Searching crystals that contain germanium for a given maximum instantaneous d-shell moment

This section searches 14 crystals that contain germanium for a maximum instantaneous d-shell moment of 2.10 μB, with a tolerance of 0.05 μB. The calculations use PBEsol+DMFT in w2dynamics 1.1.5 on the bands of Quantum ESPRESSO 7.5 and proceed candidate by candidate. The crystal structures had been relaxed beforehand with a different method, PBEsol. DMFT describes the paramagnet at 600 K. The table below lists the maximum lasting d-shell moment of each candidate, as known from earlier calculations.

```
candidate          max. lasting moment of a d shell (μB)
MnCrGe (P6_3/mmc)                                   1.07
MnPtGe (P6_3/mmc)                                   3.42
Mn3Ge (Pm-3n)                                       1.04
Fe6SiGe2 (P-62m)                                    1.70
Fe3Ge (P6_3/mmc)                                    1.32
MnFe2Ge (Heusler)                                   2.77
LaCo2Ge2 (I4/mmm)                                   0.27
Mn3Fe3Ge2 (Pmmn)                                    2.52
CrNiGe (P6_3/mmc)                                   2.34
MnAlGe (P4/nmm)                                     1.80
Fe6SiGeSn (P-6)                                     1.83
CrCoGe (P6_3/mmc)                                   2.20
Mn3Ge2Sn (P6/mmm)                                   1.81
Nb3Ge (Pm-3n)                                       0.15
```

For crystals that contain germanium, previous results link the two properties. A larger maximum lasting d-shell moment usually comes with a larger maximum instantaneous d-shell moment. This guides the choice.

1. We begin with Mn3Fe3Ge2, which gives 2.91 μB.
2. The result exceeds the target. We therefore turn to Fe3Ge, whose maximum lasting d-shell moment of 1.32 μB is smaller. Its value is 2.11 μB.

The tolerance is satisfied. The search ends with this crystal.